It was to be found which of 13 crystals that contain sodium reaches a minimum direct gap of 2.09 eV, within 0.10 eV. For this, the candidates were calculated one at a time with HSE06, using VASP.

Earlier calculations have already provided the mean nearest-neighbour distance of every candidate. These values are listed here:

```
candidate	structure	mean nearest-neighbour distance (Å)
NaO	P4_2/mnm	1.89
NaInCd2Se4	I-42m	2.64
Na2AlBSe4	I-4	2.32
CsNa2Bi	Heusler	3.54
NaInSe2	I-42d	2.67
CsNa2Sb	Heusler	3.49
Na2ZnSnSe3S	Cm	2.56
CsNa2P	Heusler	3.28
Na3AsSe4	I-43m	2.59
NaScS2	R-3m	2.66
Na3PSe4	I-43m	2.51
Na2AlGaS4	I-4	2.39
NaTaO3	cubic perovskite	2.13
```

The candidates were chosen with the help of earlier results for crystals that contain sodium, in which a larger mean nearest-neighbour distance mostly goes together with a smaller minimum direct gap.

The first candidate taken was NaTaO3, and its minimum direct gap came out as 4.48 eV. Too high a result was obtained, and the next candidate, CsNa2P, was picked for its larger mean nearest-neighbour distance of 3.28 Å. Its result is 1.60 eV. Too low a result was obtained, and the next candidate, NaInSe2, was picked for its smaller mean nearest-neighbour distance of 2.67 Å. Its result is 2.43 eV. The search has been stopped without a match. From the results so far and the rule that guided the search, the wanted crystal should have a mean nearest-neighbour distance between 2.67 Å and 3.28 Å, but none of the untried candidates falls in that range. The closest result was that of NaInSe2, with 2.43 eV.